I wanted to know at which biaxial strain in the (001) plane the minimum direct gap of ScInN2 (C2/m) would come to 1.579 eV, within 0.008 eV. This was worked out with PBE calculations in GPAW. The crystal structures used here had been relaxed beforehand with PBEsol. The only settings at which runs could be carried out were -1, -0.5, 0, +0.5 and +1 %.

The first run, at −0.5 %, gave 1.533 eV. The value was below the target. Since one run could not show the direction, a second run was made at +0.5 %, which gave 1.454 eV. A straight line through the last two runs reached the target at about −1.08 %. The nearest available setting was −1 %, which gave 1.575 eV. This met the target of 1.579 eV within the tolerance, so the search was complete.